The aim is the biaxial strain in the (0001) plane giving TaNbN2 (P-6m2) a density of 11.525 g/cm³, within 0.040 g/cm³, found by PBEsol calculations in GPAW. The runs are restricted to -1.5, 0, +1.5 and +3 %.

Run one, at 0 %, gives 12.028 g/cm³. It is known that stretching a crystal usually lowers its density. As the value obtained so far is too high, +1.5 % is chosen next and yields 11.770 g/cm³.

A straight line through the last two runs reaches the target at about +2.9 %, and the nearest available setting, +3 %, gives 11.525 g/cm³. This meets the target within the tolerance and concludes the search.